### Search among tantalum-doped crystals for a target maximum gap near the Fermi level

Among 14 tantalum-doped crystals, one with a maximum gap near the Fermi level of 3.357 eV, within 0.200 eV, was sought. Each candidate was calculated in turn with HSE06 in the unnamed plane-wave code.

Values of the change in volume per atom were available from earlier calculations for all candidates. They are collected in the table below.

```
candidate  crystal structure                      defect  change in volume (%)
HfNb3O6                  R-3  Ta-doped, cell of 40 atoms                −0.554
CdGeP2                 I-42d  Ta-doped, cell of 32 atoms                 0.986
YVO4                  I4_1/a  Ta-doped, cell of 24 atoms                 1.697
Ca2Sn3O8                C2/m  Ta-doped, cell of 26 atoms                 1.014
KNbO3                   Amm2  Ta-doped, cell of 40 atoms                −0.323
LaVO4                 P2_1/c  Ta-doped, cell of 24 atoms                 1.875
Cu2ZnSnS4                I-4  Ta-doped, cell of 32 atoms                −0.619
BiFeO3                   R3c  Ta-doped, cell of 40 atoms                −0.202
InP                 wurtzite  Ta-doped, cell of 36 atoms                −0.375
LiNbO3                   R-3  Ta-doped, cell of 40 atoms                 0.140
GeO2                P4_2/mnm  Ta-doped, cell of 48 atoms                 2.454
NbGaO4                  P2/c  Ta-doped, cell of 48 atoms                 0.105
Sr2TiO4               I4/mmm  Ta-doped, cell of 63 atoms                 0.961
SnO2                P4_2/mnm  Ta-doped, cell of 24 atoms                 1.125
```

Candidates were chosen using a trend seen in earlier results for tantalum-doped crystals, where a larger change in volume per atom mostly came with a larger maximum gap near the Fermi level.

The search started from Ta-doped GeO2, which gave 3.667 eV. Being too high, this pointed to a crystal with a smaller change in volume per atom. The choice was Ta-doped LaVO4, with 1.875 %, and it gave 5.191 eV. Contrary to the rule of thumb, Ta-doped LaVO4 took the value further from the target. The change in volume per atom alone did not decide the outcome, and the search went on. Being too high, this pointed to a crystal with a smaller change in volume per atom. The choice was Ta-doped Sr2TiO4, with 0.961 %, and it gave 3.350 eV. This crystal met the target of 3.357 eV and was therefore the one sought.